### Crystals that contain cadmium with a prescribed band gap

Calculations with LDA in Quantum ESPRESSO, one candidate at a time, are to find which of 10 crystals that contain cadmium has a band gap of 0.60 eV within 0.05 eV. Structural relaxation had been carried out separately, with PBE.

For all candidates, the mean atomic mass is known in advance:

```
candidate          mean atomic mass (u)
CaZnCdS3 (P3m1)                   52.34
MgCd2S3 (P6_3mc)                  57.55
ZnCdSeS (Pmm2)                    72.21
Cd2Hg2TeSeS2 (Pm)                112.09
Cd5PbSe6 (P3m1)                  103.59
ZrCdCu2 (Heusler)                 82.68
TlCdAg2 (Pmm2)                   133.13
CdHgTeSe (Pmm2)                  129.89
Mg3Zn4CdO8 (Pm)                   35.93
TiCd (P4/nmm)                     80.14
```

For crystals that contain cadmium, earlier results show that a higher mean atomic mass mostly goes with a smaller band gap, and this guides the choice.

1. The calculation for TlCdAg2, taken first, yields 0.00 eV.
2. This result is too low, so a crystal with a lower mean atomic mass is taken next: Cd2Hg2TeSeS2, with a mean atomic mass of 112.09 u. It gives 0.00 eV.
3. Since the result is too low, TiCd is taken next, with its lower mean atomic mass of 80.14 u. It gives 0.00 eV.
4. The result is too low, which points to a lower mean atomic mass. The next candidate is therefore CaZnCdS3, with a mean atomic mass of 52.34 u, and it gives 1.26 eV.
5. The last two results, joined by a straight line, point to a mean atomic mass of about 66.90 u. Of the remaining crystals, ZnCdSeS, with 72.21 u, is closest and gives 0.61 eV.

The crystal sought is thus found, its value meeting the target of 0.60 eV within the tolerance.